The volume per atom of GaAs (zinc blende) is to be brought to 23.32 Å³, within 0.02 Å³, by a suitable choice of strain along [111] under uniaxial stress. The calculations use PBEsol in GPAW. The choice is limited to -1, 0, +1 and +2 %, since these are the only settings at which runs can be made.

The first run, at +1 %, gives 23.17 Å³. Here the value is too low, and stretching a crystal usually gives it more volume. This points to +2 % as the next setting, which yields 23.31 Å³. This is close enough to the target to fall within the tolerance, and the search finishes with two runs.